## Strain along [110] under uniaxial stress needed to reach a target volume per atom for SiGe (I-4m2)

Goal: find the strain along [110] under uniaxial stress at which SiGe (I-4m2) has a volume per atom of 22.196 Å³ within 0.020 Å³, using PBEsol calculations in CP2K 2026.2. At settings other than 0, +1, +2 and +3 %, no runs can be done.

At 0 %, the first run gives 21.875 Å³. Next is +2 %, chosen because stretching a crystal usually gives it more volume and the value so far is too low. It gives 22.081 Å³. Following a straight line through the last two runs leads to about +3.1 %. At +3 %, nearest to that, the result is 22.188 Å³. This falls within the tolerance, so the search for 22.196 Å³ ends with three runs.